Screening crystals that contain aluminium by effective hole mass

We searched 10 crystals that contain aluminium for an effective hole mass of 0.33 mₑ within 0.03 mₑ, running PBEsol in VASP on one candidate at a time. The table below lists the band gap of each candidate from earlier calculations.

```
candidate      structure  band gap (eV)
AlGa5In2P8          P3m1           0.67
Sc2AlGaSb4          P3m1           0.54
ScZn2Al3O8          R-3m           3.55
Al5In3As8           P3m1           0.56
AlGa2In2N5           R3m           0.47
AlAgSeS              P-4           1.48
Al5In2P7           I-4m2           1.31
Sc3AlCd2O8          R-3m           2.50
Ga3AlN4            I-42m           2.30
AlGaCu2Te2Se2         C2           0.41
```

In earlier results for crystals that contain aluminium, the effective hole mass was mostly larger when the band gap was larger. The candidates were chosen with this in mind.

1. We started with Sc3AlCd2O8, which gave 0.87 mₑ.
2. This was too high, so the next candidate had a smaller band gap: AlGa5In2P8, at 0.67 eV. It gave 0.32 mₑ.

With this result the crystal was identified, and the search was complete.